We want to find the share of Ca replaced by Cd at which CaCO3 (Pnma) has a lattice parameter b of 8.36 Å, give or take 0.02 Å. To get there we run r2SCAN calculations in VASP. Keep in mind that runs are possible only at 0, 25, 50, 75 and 100 %, and at no other setting.

Starting at 75 %, we get 8.26 Å. That falls short of the target. Since one run can't show the direction, we also try 100 %, which gives 8.16 Å. A straight line through the last two runs reaches the target at about 50 %. The nearest setting we can use is 50 %, and it gives 8.36 Å. That is within the tolerance, and the search stops after three runs.